# Exercise: setting the lattice parameter c of SnPb3 (P3m1) by changing the pressure

We want to know at which pressure the lattice parameter c of SnPb3 (P3m1) comes to 7.7542 Å, allowing 0.0060 Å either way. LDA calculations in GPAW 26.7.0 will tell us. You can only run the calculation at the following settings: 0, 0.5, 1 and 1.5 GPa.

We start at 0.5 GPa and get 7.7746 Å. The current value is too high. We know that pressure usually shortens the lattice parameters. That points to 1.5 GPa as the next setting, and it gives 7.7142 Å. The linear estimate from the last two runs is about 0.84 GPa. Of the available settings, 1 GPa is nearest. It gives 7.7431 Å. None of the available settings works. The results for the neighbouring settings 0.5 GPa and 1 GPa lie on either side of 7.7542 Å, each outside the tolerance. The best we can offer is 1 GPa, at 7.7431 Å. A straight line between the two results gives about 0.82 GPa for the target.

All runs so far are summarised below, listed in the order in which they were made.

```
pressure (GPa)	c (Å)
0.5	7.7746
1.5	7.7142
1	7.7431
```